# Finding a crystal with a given basal-plane Drude plasma energy among crystals of space group I4/mmm

We search 10 crystals of space group I4/mmm for one with a basal-plane Drude plasma energy of 4.0 eV, within 0.2 eV. One candidate at a time is calculated with r2SCAN in the unnamed code.

The table below lists the Fermi velocity for each candidate. These values come from earlier calculations.

<table>
<tr><th>candidate</th><th>mean Fermi velocity (×10⁵ m/s)</th></tr>
<tr><td>ZrF2</td><td>2.7</td></tr>
<tr><td>CuRuW2</td><td>3.6</td></tr>
<tr><td>AuPt3</td><td>3.2</td></tr>
<tr><td>PdPt3</td><td>3.2</td></tr>
<tr><td>Ti2In</td><td>2.6</td></tr>
<tr><td>TiAl3</td><td>5.0</td></tr>
<tr><td>CuPt2</td><td>3.7</td></tr>
<tr><td>NbMo2</td><td>7.8</td></tr>
<tr><td>Pd2W</td><td>2.0</td></tr>
<tr><td>Ag3Au</td><td>13.3</td></tr>
</table>

The choice is guided by earlier results for crystals of space group I4/mmm. In these, the crystals with a higher Fermi velocity mostly also have a higher basal-plane Drude plasma energy. Starting with Ag3Au, we obtain 8.3 eV. To lower the result, we choose a lower Fermi velocity. The candidate NbMo2 (7.8 ×10⁵ m/s) gives 7.5 eV. Too high. Following the rule of thumb, we pick Ti2In, with a lower Fermi velocity of 2.6 ×10⁵ m/s. The result is 4.1 eV. The value is within the tolerance. This crystal is therefore the one sought, and the search ends after three runs.